Which of 9 crystals with the wurtzite structure has an isotopically pure lattice thermal conductivity at 300 K of 17 W/(m K), within 3 W/(m K)? The isotopically pure lattice thermal conductivity at 300 K is calculated for one candidate at a time with PET-OMAD-S in UPET. The table below lists the Debye temperature of each candidate, taken from previous calculations.

```json
[
  {"candidate": "AlAs", "elastic Debye temperature (K)": 361.4},
  {"candidate": "ZnTe", "elastic Debye temperature (K)": 220.8},
  {"candidate": "MgSe", "elastic Debye temperature (K)": 210.1},
  {"candidate": "MgTe", "elastic Debye temperature (K)": 181.6},
  {"candidate": "CdS", "elastic Debye temperature (K)": 213.3},
  {"candidate": "BN", "elastic Debye temperature (K)": 1833.8},
  {"candidate": "CdTe", "elastic Debye temperature (K)": 154.5},
  {"candidate": "CdSe", "elastic Debye temperature (K)": 175.1},
  {"candidate": "AlP", "elastic Debye temperature (K)": 502.4}
]
```

Among crystals with the wurtzite structure, a higher Debye temperature has in earlier results mostly gone together with a higher isotopically pure lattice thermal conductivity at 300 K. The search makes use of this tendency.

The first candidate is AlAs, with an isotopically pure lattice thermal conductivity at 300 K of 57 W/(m K). Being too high, the last result points to a lower Debye temperature. ZnTe, with 220.8 K, is calculated next and gives 18 W/(m K). This is the crystal that was sought, and the search ends here.